We look for the pressure that gives Au (fcc) a density of 19.66 g/cm³, to within 0.03 g/cm³, using PBEsol in Quantum ESPRESSO. The setup allows runs at 0, 2, 4 and 6 GPa and at no other settings.

The run at 0 GPa gives 19.27 g/cm³.

So far the value is too low, and pressure raises the density. This points to 2 GPa as the next setting. It gives 19.48 g/cm³.

We fit a straight line to the last two runs, which hits the target near 3.7 GPa. The run at 4 GPa, closest to that, gives 19.68 g/cm³.

That lies close enough to 19.66 g/cm³, and the search ends after three runs.

The following table collects the runs above in chronological order.

| pressure (GPa) | density (g/cm³) |
|---|---|
| 0 | 19.27 |
| 2 | 19.48 |
| 4 | 19.68 |